**Finding a crystal with a chosen formation energy among crystals of space group R3m that contain sulfur**

The target is a formation energy of -1.059 eV/atom, within 0.030 eV/atom, among 11 crystals of space group R3m that contain sulfur. Calculations with rVV10 in the unnamed code were done for one candidate at a time. The mean atomic mass was already available for all the candidates and is listed below.

<table>
<tr><th>candidate</th><th>mean atomic mass (u)</th></tr>
<tr><td>Ge4SnTe4S</td><td>95</td></tr>
<tr><td>WS2</td><td>83</td></tr>
<tr><td>Zn2In2S5</td><td>58</td></tr>
<tr><td>Sc2GeS4</td><td>42</td></tr>
<tr><td>GeSnBi2Sb2S8</td><td>79</td></tr>
<tr><td>Ge2BiSbS5</td><td>71</td></tr>
<tr><td>WTeS</td><td>114</td></tr>
<tr><td>Ge4Se3S</td><td>70</td></tr>
<tr><td>Ge4SeS3</td><td>58</td></tr>
<tr><td>WSeS</td><td>98</td></tr>
<tr><td>ScInGeS4</td><td>52</td></tr>
</table>

Earlier results for crystals of space group R3m that contain sulfur show that those with a higher mean atomic mass mostly have a higher formation energy, and this was used to guide the choice of candidates.

The search started with Ge4Se3S, giving a formation energy of -0.309 eV/atom. As this is too high, a crystal with a lower mean atomic mass was needed, and Sc2GeS4, at 42 u, gives -1.544 eV/atom. A linear estimate based on the last two results suggests a mean atomic mass of about 53 u. Of the remaining crystals, ScInGeS4 (52 u) lies nearest to this, and its result is -1.042 eV/atom. As this falls within the tolerance, this crystal is the one sought, and no further crystals were examined.